The volume per atom of CoPdSi4 (P4/mmm) should come to 14.16 Å³, within 0.01 Å³. I searched for the biaxial strain in the (001) plane that does this, using PBEsol in VASP 6.6.1. Keep in mind that the settings are limited to 0, +0.75, +1.5 and +2.25 %.

I began with a run at +1.5 %. It came out at 14.09 Å³. We are too low at this point. It is known that stretching a crystal usually gives it more volume. That points to +2.25 %, which gives 14.16 Å³. This lies within the tolerance of the target. The search took two runs.